Searching crystals of space group I-42m for one with the wanted effective electron mass

Here is how I searched 10 crystals of space group I-42m for an effective electron mass of 0.06 mₑ, to within 0.01 mₑ. Each candidate was calculated separately with PBEsol in VASP. Here is the minimum direct gap for each candidate, taken from earlier calculations:

```
candidate   minimum direct gap (eV)
ScAgSn2O6                       1.6
MgZn3S4                         2.3
MgZn3O4                         1.3
KMg2GaS4                        2.6
Zn2GaAgSe4                      0.7
CdCu2SiSe4                      0.3
LiInCd2Se4                      1.1
AlCd2AgS4                       1.3
MgZn3Se4                        1.5
MgAl2Se4                        2.1
```

From what we already know about crystals of space group I-42m, a larger effective electron mass usually comes with a larger minimum direct gap. That guided the next pick.

I started with KMg2GaS4, whose effective electron mass came out at 0.25 mₑ. That was too high. I tried Zn2GaAgSe4 next, with a minimum direct gap of 0.7 eV, which is smaller, and found 0.07 mₑ. So this one fits, and I did not need to look further.